My aim was a crystal with a maximum zone-centre phonon frequency without LO shift of 570.82 cm⁻¹, within 20.00 cm⁻¹, chosen from 11 crystals of space group F-43m. I calculated each candidate's maximum zone-centre phonon frequency without LO shift in turn with PBEsol in SIESTA.

Each candidate's mean atomic mass was available before the search:

| candidate | mean atomic mass (u) |
|---|---|
| MgTiTlAg | 96.11 |
| Li2AuBi | 104.96 |
| KNaGeF6 | 27.63 |
| Cu2AgSb | 89.18 |
| ZnSeO4 | 34.72 |
| MgZrTlAg | 106.94 |
| RbKPtI6 | 120.12 |
| NiCuAgBi | 109.77 |
| NaTlGeF6 | 46.00 |
| MgHfTlAg | 128.76 |
| ZrInFeCo | 80.21 |

Among crystals of space group F-43m, earlier results suggest that a higher mean atomic mass mostly goes with a lower maximum zone-centre phonon frequency without LO shift. That gave me a way to choose. I started with Li2AuBi, which gives 324.51 cm⁻¹. Falling short of the target, I turned to a crystal with a lower mean atomic mass, ZrInFeCo at 80.21 u. It gives 230.56 cm⁻¹. The rule of thumb failed for ZrInFeCo, whose result moved away from the target. So the mean atomic mass is only part of the picture, and I continued. Falling short of the target, I turned to a crystal with a lower mean atomic mass, KNaGeF6 at 27.63 u. It gives 590.26 cm⁻¹. The result for KNaGeF6 is 590.26 cm⁻¹, close enough to 570.82 cm⁻¹, after three runs in total.